Our aim is a lattice parameter a of 4.761 Å for NaF (rock salt), within 0.008 Å. The setting to vary is the share of F replaced by H, and each run is a PW91 calculation in GPAW 26.7.0. Runs can be done at 0, 25, 50, 75 and 100 %, but not at any setting in between or beyond.

At 75 %, the first result is 4.776 Å. We are above the target, and with only one run we cannot say which way to go. Trying 100 % gives 4.827 Å. The step made things worse, so the next run is at 50 %, in the opposite direction, and gives 4.736 Å. The search ends without a match. The neighbouring settings 50 % and 75 % give results on either side of 4.761 Å, and neither falls within the tolerance. Closest is 75 %, at 4.776 Å. Drawing a straight line between them puts the target at roughly 66 %.